Target volume per atom of Tl3SeO4F (I4/mcm): determination of the strain along [001] under uniaxial stress

Target: a volume per atom of 18.77 Å³ for Tl3SeO4F (I4/mcm), within 0.01 Å³, set by strain along [001] under uniaxial stress. Runs use r2SCAN in VASP. The choice of setting is restricted to -1.2, 0, +1.2 and +2.4 %.

At -1.2 %, the first result is 18.68 Å³.
So far the value is too low, and stretching a crystal usually gives it more volume. This points to 0 %, which gives 18.72 Å³.
A linear estimate from the last two runs puts the target near +1.5 %. The closest setting available is +1.2 %, which gives 18.77 Å³.
The result is within the tolerance, so the search stops here, after three runs.